### Tuning the lattice parameter c of BaCd (CsCl type) by share of Cd replaced by Zn

At which share of Cd replaced by Zn does the lattice parameter c of BaCd (CsCl type) reach 6.9018 Å, within 0.0100 Å? We answered this with calculations using PBEsol in VASP. Calculations are available only at 0, 33.3, 66.7 and 100 %, so the answer is limited to these settings.

The search began at 66.7 %, where the value is 7.0078 Å. This is too high, and since one run does not show which way to go, we made a second run at 33.3 %, which gives 7.1039 Å.

That step went the wrong way, so we moved to 100 %, on the other side, which gives 6.8968 Å. This lies within the tolerance around the target of 6.9018 Å, so the search ends after three runs.

The table below lists all runs described above, in the order in which they were made.

| share replaced (%) | c (Å) |
|---|---|
| 66.7 | 7.0078 |
| 33.3 | 7.1039 |
| 100 | 6.8968 |